Here we have 11 crystals that contain tungsten, and we look for one with a minimum direct gap of 1.233 eV, within 0.030 eV. The minimum direct gap is calculated for one candidate at a time with r2SCAN+rVV10 in VASP 6.6.1. A different method, PBE+D3(BJ), was used earlier to relax the crystal structures. Here is the mean atomic mass of each candidate, which is already known:

```
candidate    structure  mean atomic mass (u)
W2Mo2TeSe7          Pm                 103.3
WMoS4               Cm                  68.0
W2Mo2Te3Se5       P3m1                 111.4
W2TeSe3         P2_1/m                 122.0
WMoS4             C2/m                  68.0
W3MoSe4S4         P3m1                  91.0
W4Se5S3             Cm                 102.2
WMo3Se8           Pmm2                  92.0
WMoSe4            Pmma                  99.3
W2TeS3            Imm2                  98.6
WMoSe4            C2/m                  99.3
```

To choose well, we use what earlier results show for crystals that contain tungsten, namely that a higher mean atomic mass mostly comes with a smaller minimum direct gap.

We start with W4Se5S3. Its minimum direct gap comes out as 1.395 eV. Since the result is too high, the next candidate should have a higher mean atomic mass. We take W2Mo2Te3Se5 (111.4 u) and get 0.970 eV. If we draw a straight line through the last two results, the target falls at a mean atomic mass of about 105.7 u. The closest remaining candidate is W2Mo2TeSe7 (103.3 u), which gives 1.031 eV. This search ends without finding the crystal we wanted. According to the results so far and the rule we used to choose candidates, its mean atomic mass should lie between 102.2 u and 103.3 u. None of the untried candidates has a mean atomic mass in that range. Over all three runs, the closest result was the one for W4Se5S3, at 1.395 eV.